Finding a suitable band gap among crystals that contain germanium

The task is to find which of 11 crystals that contain germanium has a band gap of 0.453 eV, within 0.040 eV. We shall calculate the band gap with HSEsol in VASP, taking one candidate after another. Note for beginners: the structures were not relaxed with the same method. That step was done beforehand with r2SCAN+rVV10.

Before we start, here is the mean atomic mass of each candidate, which is known in advance.

```
candidate    structure  mean atomic mass (u)
GeO             P4/nmm                    44
GeC           P6_3/mmc                    42
GeSb2Te4           R3m                   118
ScGe2SbS5         P3m1                    52
In3Ge2BiTe8         Pm                   123
Ge2TeSe         Pmn2_1                    88
CdGeO2          P4/nmm                    54
Ge2BiSb3Te8         Pm                   124
ScGeBi3Se7        P3m1                   108
ScGe2SbTe5        P3m1                   106
ScGeBiTe4          R3m                   120
```

In earlier results for crystals that contain germanium, the mean atomic mass and the band gap mostly move in opposite directions, with a higher mean atomic mass going with a smaller band gap. This tells us which candidate to pick.

We begin with ScGe2SbTe5, which gives a band gap of 0.694 eV. The result is above the target, so the next candidate should have a higher mean atomic mass. We choose ScGeBiTe4, with 120 u, and get 1.073 eV. With ScGeBiTe4, we have moved away from the target despite the rule of thumb. The mean atomic mass alone does not decide the result, and we carry on searching. Since the value is too high, we look for a higher mean atomic mass. Ge2BiSb3Te8 has 124 u, and its result is 0.443 eV. This lies within the tolerance, so we have found our crystal after three runs.